The aim is to identify the biaxial strain in the plane normal to [001] for which AlHO2 (Pnnm) exhibits a band gap of 6.09 eV within 0.03 eV. The calculations employ PBEsol as implemented in the unnamed code. Calculations could be carried out only at -2.07, 0, +0.6 and +2.21 %.

The search starts at +0.6 % and returns 6.01 eV. Because the value is too low and one run alone does not reveal which way to proceed, a second calculation at -2.07 % is carried out. It returns 6.31 eV. From a linear estimate through the last two points, the target is expected near -0.11 %. We therefore run at 0 %, the closest available setting, and obtain 6.08 eV. With this result inside the tolerance, the search is complete after three runs in total.